Here I determine, with r2SCAN calculations in GPAW 26.7.0, the biaxial strain in the (001) plane at which Sn (diamond) has a density of 5.73 g/cm³ within 0.01 g/cm³. I could only run the calculations at -3, -2, -1 and 0 %.

Starting at 0 %, I get 5.60 g/cm³.

Because stretching a crystal usually lowers its density and the current value is too low, the next setting to try is -1 %. It gives 5.67 g/cm³.

Drawing a straight line through the last two results, I expect the target at about -1.9 %. At -2 %, the nearest setting, I get 5.73 g/cm³.

This falls within the tolerance, so I ended the search.